The mean nearest-neighbour distance of NiCu2Pt (C2/m) is to be brought to 2.6016 Å, within 0.0030 Å, by choosing the biaxial strain in the (010) plane. The calculations use the unnamed code with PBE. Calculations can be done at -1.5, 0, +1.5 and +3 % and at no other setting.

At 0 %, the first run gives 2.5616 Å. It is known that stretching a crystal usually moves its atoms apart. With the current value too low, the search continues at +1.5 %, which yields 2.5849 Å. A straight line through the last two runs reaches the target at about +2.6 %. The nearest setting available is +3 %, which gives 2.6028 Å. This is within the tolerance, and the search ends.